The question is which of 10 crystals with the bcc structure has an elastic constant C44 of 103.26 GPa, within 4.00 GPa. The elastic constant C44 is calculated for one candidate at a time with r2SCAN in GPAW 26.7.0.

The following table lists the previously calculated mean nearest-neighbour distance of each candidate.

\begin{tabular}{lr}
\hline
candidate & mean nearest-neighbour distance (Å) \\
\hline
Li & 3.018 \\
Ba & 4.396 \\
K & 4.582 \\
Mo & 2.732 \\
Tl & 3.380 \\
W & 2.748 \\
Ca & 3.833 \\
Ti & 2.819 \\
Fe & 2.489 \\
Sr & 4.170 \\
\hline
\end{tabular}

Since earlier results for crystals with the bcc structure show that a lower elastic constant C44 is mostly found together with a larger mean nearest-neighbour distance, the candidates were chosen accordingly.

Starting with Ca, a value of 12.55 GPa is found. Too low a value is obtained, so the search moves to a smaller mean nearest-neighbour distance. Mo, at 2.732 Å, gives 105.91 GPa. This crystal meets the tolerance and is the one that was looked for.